The question is at which strain along [1-100] under uniaxial stress the product of resistivity and mean free path of Ti (P6/mmm) reaches 20.14 ×10⁻¹⁶ Ω m², within 0.10 ×10⁻¹⁶ Ω m². Calculations with r2SCAN in the unnamed code answer it. Only the settings -1, -0.5, 0, +0.5 and +1 % are available for runs.

At 0 %, the first run gives 19.42 ×10⁻¹⁶ Ω m².

The value is too low. A single run cannot show the direction. So a second run is made at -0.5 %, giving 19.30 ×10⁻¹⁶ Ω m².

The last step went the wrong way. The next run is at +0.5 %, on the other side. It gives 19.95 ×10⁻¹⁶ Ω m².

Drawing a straight line through the last two runs puts the target at about +0.79 %. The run is made at +1 %, as close as possible. It gives 20.46 ×10⁻¹⁶ Ω m².

The settings +0.5 % and +1 % are neighbours in the range. The target of 20.14 ×10⁻¹⁶ Ω m² lies between their results. Neither result is within the tolerance. The closer one is +0.5 %, with 19.95 ×10⁻¹⁶ Ω m². A straight line between the two results reaches the target at about +0.69 %.

Every run described above appears in the next table. The order matches the order of the calculations.

\begin{tabular}{lr}
\hline
strain (\%) & resistivity × mean free path (×10⁻¹⁶ Ω m²) \\
\hline
0 & 19.42 \\
-0.5 & 19.30 \\
0.5 & 19.95 \\
1 & 20.46 \\
\hline
\end{tabular}